The task here is to find the pressure at which the density of RbAgI2 (P-3m1) comes to 5.318 g/cm³, within 0.040 g/cm³. We answer it by calculation with PET-MAD-S 1.6 in UPET. Calculations are available only at the following settings: 0, 1, 2, 3 and 4 GPa.

The search starts at 2 GPa, where the calculation gives 5.393 g/cm³. It helps here to recall that pressure raises the density. The value obtained so far is too high, so the next run uses 1 GPa, on the side this indicates, and yields 5.209 g/cm³. No available setting reaches 5.318 g/cm³ within the tolerance. The target lies between the results for the neighbouring settings 1 GPa and 2 GPa, but neither result is close enough. The closer of the two is 2 GPa, with 5.393 g/cm³. A straight line between the two results reaches the target at about 1.6 GPa.